Pressure required for a given minimum direct gap of Na3SbSe4 (I-43m)

Calculations with LDA in SIESTA determine which pressure brings the minimum direct gap of Na3SbSe4 (I-43m) to 0.359 eV, within 0.009 eV. The available settings are restricted to 0, 1.5, 3, 4.5 and 6 GPa.

A first calculation at 0 GPa gives 0.508 eV. The first run used the outermost setting and gave a value that is too high. Only settings on one side remain, so the next run uses 1.5 GPa. It gives 0.441 eV. By a linear estimate through the last two points, the target lies at about 3.3 GPa. The next run uses 3 GPa and yields 0.390 eV. A straight line through the last two runs reaches the target at about 3.9 GPa. The nearest available setting is 4.5 GPa, which gives 0.354 eV. This meets the target of 0.359 eV within the tolerance, and the search is complete after four runs.